The task is to find the pressure that brings the mean nearest-neighbour distance of KAg2PS4 (I-42m) to 2.3212 Å, within 0.0020 Å, using PBEsol+D3 in SIESTA. The runs available to us cover 0, 2, 4 and 6 GPa, and nothing in between.

Our first run is at 4 GPa, and it returns 2.2926 Å. With the value too low, and given that pressure usually brings the atoms closer together, the next setting to try is 0 GPa. It gives 2.3206 Å. Close enough to 2.3212 Å, and the search ends after two runs.